# Search among crystals that contain vanadium for a target density

Among 10 crystals that contain vanadium, which one has a density of 2.61 g/cm³, within 0.10 g/cm³? PBE calculations in the unnamed code are run for one candidate at a time. Known mean atomic mass for each candidate:

```
candidate,mean atomic mass (u)
VMo3S8 (R-3m),49.61
VRhBr2 (P6_3/mmc),78.41
V2BN (P4/mmm),31.68
LiV (P4/mmm),28.94
V2MoS6 (P-31m),43.35
CsVCoN3 (P4/mmm),47.47
NaVP (P4/mmm),34.97
CsV3 (Cu3Au type),71.43
V2O (Pnnm),39.29
VSi (P4/mmm),39.51
```

Among crystals that contain vanadium, those with a higher mean atomic mass mostly have a higher density. The search uses this.

First candidate: V2MoS6, with 3.57 g/cm³. That is too high. So the next candidate has a lower mean atomic mass: NaVP, with 34.97 u. It gives 2.59 g/cm³. That matches 2.61 g/cm³. Search done after two runs.